Adjusting the pressure to give GaInSbP (P3m1) a chosen minimum optical phonon frequency

The aim is a minimum optical phonon frequency of 30 cm⁻¹ for GaInSbP (P3m1), within 1 cm⁻¹, by changing the pressure. Each setting was calculated with PBEsol, using VASP. Keep in mind that we can only run the calculations at 0, 1.5, 3 and 6 GPa, so the answer has to be one of those settings.

At 0 GPa, the starting point, the result is 43 cm⁻¹. Starting at an extreme setting has a useful consequence here: the value was too high, so every remaining candidate lies on the same side. The next run used 3 GPa and returned 33 cm⁻¹.

That step went the right way but not far enough, so the next run is at 6 GPa, further on. It gives 29 cm⁻¹. Since this is within the tolerance, the search is finished, with three runs in total. An interpolation between the runs puts exactly 30 cm⁻¹ at about 5.25 GPa.